Biaxial strain in the (0001) plane as a control on the volume per atom of Co3NiGe4 (R3)

At which biaxial strain in the (0001) plane does the volume per atom of Co3NiGe4 (R3) reach 11.90 Å³, within 0.02 Å³? We answer this with PET-OMAD-S calculations in UPET. Only the settings -1.6, -0.8, 0, +0.8 and +1.6 % are available for runs.

At +1.6 %, the first calculation yields 12.25 Å³.

It is known that stretching a crystal usually gives it more volume. The value so far is too high, so the next run uses 0 %, with a result of 12.01 Å³.

A straight line through the last two points hits the target at about −0.73 %. At −0.8 %, the closest available, we obtain 11.90 Å³.

This falls within the tolerance. The search is complete after three runs.